The question is which of 12 crystals that contain zirconium has a density of 2.433 g/cm³, within 0.300 g/cm³. The density is calculated with PET-MAD-S 1.6 in UPET 0.3.1, one candidate at a time. The candidates and their known mean atomic mass are these:

| candidate | mean atomic mass (u) |
|---|---|
| ZrNi (Cmcm) | 74.96 |
| ZrNbRu2Si2 (Pm) | 73.74 |
| ZrSi2O6 (C222) | 27.04 |
| ZrHg3 (Cu3Au type) | 173.25 |
| Zr2W3N5 (P-6m2) | 80.40 |
| ZrWC (Fmmm) | 95.69 |
| ZrSi (Pnma) | 59.65 |
| ZrTi2Pb3O9 (Pm) | 63.50 |
| ZrNbCN (P3m1) | 52.54 |
| ZrRe2 (P6_3/mmc) | 154.55 |
| ZrAg (CsCl type) | 99.55 |
| Zr4NbC3N2 (Imm2) | 52.18 |

Among crystals that contain zirconium, a higher mean atomic mass has mostly come with a higher density in earlier results, which guides the selection.

The first candidate is ZrSi, with a density of 5.596 g/cm³.

Since the result lies above the target, the next candidate should have a lower mean atomic mass. The choice is ZrSi2O6 (27.04 u), giving 2.639 g/cm³.

This crystal is therefore the one sought, found after two runs.